Among 11 crystals of space group P3m1, one with a net spin moment per atom of 1.00 μB to within 0.05 μB was sought. Candidates were calculated one at a time with PBEsol in VASP. The mean nearest-neighbour distance of each candidate, known from earlier calculations, is listed in the following table.

```
candidate    mean nearest-neighbour distance (Å)
FeCoCu                                      2.44
Co2Ni2SiGe                                  2.32
MnSiSb2                                     2.59
Cd5CoO6                                     2.12
NiCuIr                                      2.50
Al2CoNi                                     2.42
TiCo8Mo3                                    2.42
CoNiMo2                                     2.50
GaCuO2                                      1.90
NbCo3Ru2                                    2.50
Mn3Au2PtSb3                                 2.69
```

In earlier results for crystals of space group P3m1, a larger mean nearest-neighbour distance usually came with a larger net spin moment per atom. Candidates were selected with this in mind. First in line is Al2CoNi, yielding 0.31 μB. Since the value falls short, a candidate with a larger mean nearest-neighbour distance comes next. That is Mn3Au2PtSb3 (2.69 Å), which gives 1.52 μB. From a straight line through the two most recent results, the target corresponds to a mean nearest-neighbour distance of roughly 2.57 Å. The nearest remaining candidate, MnSiSb2 (2.59 Å), gives 0.88 μB. At the end of the search, no candidate matched. The results so far, combined with the rule that guided the selection, narrow the expected mean nearest-neighbour distance to values between 2.59 Å and 2.69 Å. No candidate left untried falls within these bounds. The closest result, 0.88 μB, was obtained for MnSiSb2 over three runs in total.